# The minimum optical phonon frequency of crystals of space group I-4m2 and the choice of a suitable crystal

Among 12 crystals of space group I-4m2, one is sought whose minimum optical phonon frequency equals 121 cm⁻¹ within 3 cm⁻¹. The candidates are calculated one after the other with PET-OMat-S in UPET 0.3.1. The values of bulk modulus from earlier calculations are collected in the following table.

```
candidate,bulk modulus (GPa)
Al2CuAsTe2,56
SrGaCuP2,61
KMnRuAs2,40
Li2CoCuO4,114
ZrNiRuSi2,174
Mg2Cd3TeS4,49
NbSi4C5,197
GeSn3C2,77
In3SbP2,48
Al3BiSb2,45
In3As2P,51
Be4CdSe5,66
```

Among crystals of space group I-4m2, a higher bulk modulus has in earlier results mostly gone with a higher minimum optical phonon frequency, and the search is guided accordingly.

The first crystal calculated is Al3BiSb2, with a result of 51 cm⁻¹.

The result lies below the target. The next choice is therefore ZrNiRuSi2, whose bulk modulus of 174 GPa is higher. Its result is 123 cm⁻¹.

This lies within the tolerance, and the crystal is accordingly the one sought.